## Which of the point defects in crystals that contain selenium has the wanted defect formation energy

We look for a crystal among 11 point defects in crystals that contain selenium with a defect formation energy of 3.653 eV. A deviation of up to 0.080 eV is accepted. Each candidate is calculated separately with GPAW at the PBEsol level. Earlier calculations give the outward shift of the neighbours of each candidate. The table below lists them.

```
candidate	crystal structure	defect	mean outward shift of neighbours (Å)
W2MoSe2S4	–	S vacancy (site 2 of 4), sheet, cell of 26 atoms	-0.03
SnPb3TeSe2S	Pmmm	Se vacancy, cell of 31 atoms	-0.07
Al2Se3	Cc	Se vacancy (site 2 of 3), cell of 29 atoms	-0.02
Al2SeS	–	S vacancy, sheet, cell of 35 atoms	-0.21
Ga2CuAgSe4	I-4	Ga vacancy (site 2 of 2), cell of 31 atoms	-0.15
InCuSeS	Pmm2	Se vacancy, cell of 31 atoms	0.03
Ge4TeSe3	R3m	Te vacancy, cell of 31 atoms	-0.18
GaInSe2	–	Se vacancy (next to 3 Ga), sheet, cell of 35 atoms	-0.20
ScBiTe2Se	–	Bi vacancy, sheet, cell of 19 atoms	0.01
Al2CdSe4	I-4	Al vacancy (site 1 of 2), cell of 34 atoms	-0.51
Sn3Se2S4	–	Se-on-Sn antisite (next to 5 S and 1 Se), sheet, cell of 27 atoms	-0.04
```

We pick candidates using earlier results for point defects in crystals that contain selenium. In that group, a larger outward shift of the neighbours mostly means a lower defect formation energy.

1. The first candidate is the Se vacancy in Al2Se3. Its defect formation energy comes out as 1.897 eV.
2. Since the value is too low, we look for a smaller outward shift of the neighbours. The S vacancy in Al2SeS has -0.21 Å. It gives 3.631 eV.

This is the crystal the search was after. It took two runs to find it.